### Target transverse speed of sound across crystals of space group C2/m

One at a time, 9 crystals of space group C2/m are calculated with PET-OMat-S in UPET 0.3.1 until one reaches a transverse speed of sound of 2.24 km/s, within 0.09 km/s.

For guidance, the mean atomic mass of each candidate is given here.

| candidate | mean atomic mass (u) |
|---|---|
| ZnNi3Pt2 | 105 |
| Au2As2P | 115 |
| Li2VGaO4 | 25 |
| MnFe3 | 56 |
| TaNbC2 | 74 |
| Sr3Ir2S7 | 73 |
| Al2NiRh | 54 |
| ZrTi2Mo2N5 | 45 |
| Ta2NiSnO8 | 56 |

Within crystals of space group C2/m, earlier results indicate that the transverse speed of sound is mostly lower where the mean atomic mass is higher. This guides which candidate comes next.

First calculated is TaNbC2: 3.99 km/s. A higher mean atomic mass should lower the result, so Au2As2P (115 u) follows and gives 1.58 km/s. By a linear estimate from the last two results, the target lies near a mean atomic mass of 104 u. The closest candidate left is ZnNi3Pt2 (105 u), which yields 2.25 km/s. This is the crystal the search was looking for.